Finding a crystal with a chosen ionisation energy among films that contain selenium

We look for a crystal with an ionisation energy of 4.443 eV, give or take 0.050 eV, among 11 films that contain selenium. The calculations use PBEsol in GPAW 26.7.0 and are done for one candidate at a time. Before these calculations, the structures were relaxed with a different method, PBE.

From earlier calculations we already know the band gap of every candidate. These values are collected in the following table.

| candidate | crystal structure | film | band gap (eV) |
|---|---|---|---|
| ZnCdHgSe3(11-20) | P3m1 | 4.3 Å | 1.85 |
| Mg3TeSeS(11-20) | P3m1 | 4.3 Å | 3.13 |
| Cd3Hg3Te2Se4(11-20) | – | 7 Å, Se at the surface | 0.77 |
| SnPbTeSe(11-20) | R3m | 6.7 Å | 0.54 |
| Zn4TeSe2S(11-20) | P3m1 | 6.1 Å | 2.12 |
| Pb3TeSeS(11-20) | P3m1 | 6.6 Å | 0.66 |
| GaPSe4(100) | I-4 | 12.0 Å | 1.28 |
| NaBiSeS(11-20) | R3m | 8.3 Å | 1.69 |
| ZnSe(10-10) | wurtzite | 10.5 Å | 1.62 |
| Bi2Sb2Te3Se3(010) | Cm | 8.4 Å | 0.82 |
| Sn3Te2Se(11-20) | P-3m1 | 8.9 Å | 0.65 |

Among films that contain selenium, a larger band gap mostly goes with a higher ionisation energy, according to earlier results. This helps us choose the next candidate.

The first candidate is GaPSe4(100), and its ionisation energy comes out as 5.857 eV. The result is above the target. The next candidate should have a smaller band gap, so we take Sn3Te2Se(11-20) (0.65 eV) and obtain 4.519 eV. We are above the target, so we move to SnPbTeSe(11-20), with a smaller band gap of 0.54 eV. Its result is 4.427 eV. Since this crystal meets the target, the search is finished after three runs.